# Locating the pressure at which ZnO (wurtzite) attains a required density

At which pressure does the density of ZnO (wurtzite) come to 5.898 g/cm³ within 0.020 g/cm³? This was determined from a series of PBE calculations performed with VASP. Runs are available at 0, 4, 8 and 12 GPa and at no other settings.

A calculation at 0 GPa gives a value of 5.445 g/cm³.

Given that pressure raises the density, and that the value found so far is too low, the search continues at 8 GPa. The result there is 5.752 g/cm³.

A linear estimate based on the last two points places the target near 11.8 GPa. We therefore ran at 12 GPa, the closest setting available, and obtained 5.887 g/cm³.

This lies within the tolerance, and the search ends here.

The following table gives every run mentioned above, in the sequence in which the runs were carried out.

| pressure (GPa) | density (g/cm³) |
|---|---|
| 0 | 5.445 |
| 8 | 5.752 |
| 12 | 5.887 |